The biaxial strain in the (001) plane that gives C (diamond) a chosen electronic permittivity

This entry records a search for the biaxial strain in the (001) plane at which C (diamond) attains an electronic permittivity of 5.798 to within 0.007, using PBE in Quantum ESPRESSO. Structural relaxation was done separately, with PBEsol, prior to the calculations reported here. Calculations for this entry are available only at -1.5, 0, +1.5 and +3 %.

The search begins at -1.5 %, where the result is 5.714. The opening run sat at the end of the available range and fell short of the target. Only one direction is left to try, so 0 % follows, with a result of 5.750.

A straight line through the last two runs reaches the target at about +2.0 %. The nearest available setting is +1.5 %, which gives 5.795. The value is close enough to the target of 5.798, which ends the search after three runs.